# Determination of the biaxial strain in the (100) plane at which Ti2VC3 (Immm) attains a target in-plane stress

For Ti2VC3 (Immm), the biaxial strain in the (100) plane giving an in-plane stress of 2.4 GPa, with a tolerance of 0.5 GPa, was searched for. The calculations were carried out at the PET-OMAD-S level using UPET 0.3.1. The accessible settings are restricted to -1, -0.5, +0.5 and +1 %, and no runs are possible at any other value.

The first run, at +1 %, gave 4.9 GPa.

A value that is too high has been obtained up to this point. Since more stretching needs more tensile stress, the setting +0.5 % is selected next, and the result is 2.4 GPa. This lies within the tolerance, and the search is ended.